The question here is which strain along [010] under uniaxial stress brings the band gap of GaCuAsCl (Cc) to 0.238 eV, within 0.006 eV. We answer it with PBE calculations in VASP. Only -1.5, -0.75, 0, +0.75 and +1.5 % are available as settings for the runs.

We start at 0 % and get 0.300 eV.

That is too high, and a single run does not show which way to go, so the next run is at +1.5 %. It gives 0.242 eV. This is close enough to the target of 0.238 eV, and the search stops.